Goal: find the biaxial strain in the (001) plane that gives TaAl5CuMo (P4/mmm) a volume per atom of 14.55 Å³, to within 0.05 Å³. Each run is a PBEsol calculation in VASP 6.6.1. Calculations exist for -3, -2, -1 and 0 % and for no other settings.

A first calculation at 0 % returns 14.91 Å³. Because stretching a crystal usually gives it more volume, a result that is too high calls for a move toward -2 %. That run gives 14.46 Å³. The results at -2 % and 0 % bracket the target. The run at -1 %, in between, gives 14.69 Å³. We found no setting within the tolerance. The target of 14.55 Å³ lies between the values for -2 % and -1 %. Of these, -2 % is closer, at 14.46 Å³. Interpolating between the two gives roughly -1.6 %.